Exercise: find the pressure for which the density of Lu (hcp) equals 10.8 g/cm³ to within 0.1 g/cm³. We use r2SCAN, as implemented in the unnamed plane-wave code. Only the settings 0, 2, 4 and 8 GPa are available for the calculations.

The first run is at 0 GPa. It gives 10.0 g/cm³. The value so far is too low. We know that pressure raises the density. This tells us which side to search. The next setting is 4 GPa, and it gives 10.8 g/cm³. This lies within the tolerance, so we are done.